The target is a band gap of 0.91 eV for WSeS (P-3m1), with a tolerance of 0.02 eV. The number of layers is varied between runs, each calculated with rev-vdW-DF2 in VASP 6.6.1. At settings other than 1, 2, 3 and 4 layers, no runs could be done.

At 3 layers, the first calculation yields 0.96 eV.
This value is too high. Since a single run does not indicate in which direction to proceed, a second run is made at 1 layer. It gives 1.77 eV.
Since the result departed from the target, the direction is reversed and the next run is at 4 layers. It yields 0.91 eV.
This result is close enough to the target of 0.91 eV, so the search stops here, after three runs in total.

All runs of this section are collected in the following table in chronological order.

```
layers,band gap (eV)
3,0.96
1,1.77
4,0.91
```